For AlAgS2 (P6_3/mmc), which biaxial strain in the (0001) plane brings the birefringence to 0.229, within 0.001? Each trial is a PBEsol calculation in VASP. The available settings are 0, +1, +2 and +3 %. There are no runs at any other setting.

At 0 %, the result is 0.243. Too high at an extreme setting means the search can only move one way. The next run uses +2 % and returns 0.234. A linear estimate from the last two runs gives about +3.1 %. The closest available setting is +3 %, and it gives 0.229. That is within the tolerance, so the search stops here.